# Finding a crystal with a chosen formation energy among crystals of space group P-6m2

The question is which of 11 crystals of space group P-6m2 has a formation energy of -0.5841 eV/atom, within 0.0600 eV/atom. The formation energy is calculated with SevenNet-0+D3(BJ) in SevenNet, one candidate at a time.

Previous calculations have already provided the volume per atom of all candidates, as shown here:

```
candidate   volume per atom (Å³)
Y2Te2O                     27.03
GaTlBi2O6                  15.03
NaCdCO3F                   13.36
KCdCO3F                    14.18
GaInSe2                    27.31
RbCdCO3F                   14.83
Ga2TeSe                    27.14
In2SeS                     27.71
AlGaIn2Se6                 24.47
CsCdCO3F                   15.91
GaInTe2                    32.44
```

Earlier results for crystals of space group P-6m2 show that those with a larger volume per atom mostly have a higher formation energy. That is a useful guide when choosing the next candidate.

For GaTlBi2O6, the first one tried, the formation energy is -1.2734 eV/atom. The result is below the target, so I moved to a crystal with a larger volume per atom, namely Y2Te2O (27.03 Å³). That gives -1.9653 eV/atom. The result for Y2Te2O moved away from the target. The volume per atom is a guide here, not the whole story. We are below the target, so I chose GaInTe2, which has a larger volume per atom (32.44 Å³). The calculation gives -0.2861 eV/atom. To bring the value down, the next candidate needs a smaller volume per atom. That is In2SeS, with 27.71 Å³, which gives -0.5478 eV/atom. So this crystal is the one, found after four runs.